Among 10 crystals of space group Pnma, one with a minimum direct gap of 4.4 eV is wanted, to within 0.1 eV. The minimum direct gap is obtained for each candidate in turn with PBEsol, using VASP.

Each candidate is listed below together with its mean atomic mass, which is already known.

\begin{tabular}{lr}
\hline
candidate & mean atomic mass (u) \\
\hline
GeSe & 75.80 \\
MgZrO3 & 32.71 \\
La2TiO5 & 50.71 \\
BaO2 & 56.44 \\
La2Se2O & 90.35 \\
Ca2SiO4 & 24.61 \\
In2O3 & 55.53 \\
K2SnO3 & 40.82 \\
LaLuS3 & 82.01 \\
MgSO4 & 20.06 \\
\hline
\end{tabular}

Among crystals of space group Pnma, a higher mean atomic mass has mostly gone with a smaller minimum direct gap in earlier results, and the choice of candidates is guided by this.

First, GeSe is calculated, giving a minimum direct gap of 0.8 eV.

This is too low, so the next candidate has a lower mean atomic mass: Ca2SiO4, with 24.61 u. It gives 4.4 eV.

This crystal matches the target within the tolerance and is the one sought.